Determination of the thickness of a film with (11-20) faces at which AlGa2As3 (P3m1) attains a prescribed ionisation energy

The following question is considered: at which thickness of a film with (11-20) faces is an ionisation energy of 5.096 eV obtained for AlGa2As3 (P3m1), within 0.020 eV? It is answered by calculations with PBEsol in GPAW. The settings open to calculation are restricted to 4, 6, 8 and 10.1 Å.

A value of 5.151 eV results from the first run, at 6 Å.

The result lies above the target, and one run does not indicate the direction of change. A second run is therefore made at 8 Å, giving 5.132 eV.

The last step went in the right direction but not far enough, so the next run is made at 10.1 Å. It gives 5.088 eV.

Since this falls within the tolerance, the search is complete, three runs having been made.